We determine the biaxial strain in the (11-20) plane at which the volume per atom of BaCaF4 (R-3m) reaches 16.47 Å³ within 0.01 Å³, using PBEsol calculations in Quantum ESPRESSO. Runs are available at -0.75, 0, +0.75 and +1.5 % and at no intermediate values.

A first calculation at -0.75 % returns 16.29 Å³. Because stretching a crystal usually gives it more volume, a result that is too low points to 0 % as the next setting. This run gives 16.38 Å³.

From a straight line through the two latest results, the target lies near +0.75 %. We use +0.75 %, the closest setting, and obtain 16.47 Å³. Agreement with the target of 16.47 Å³ is within the tolerance, which concludes the search after three runs.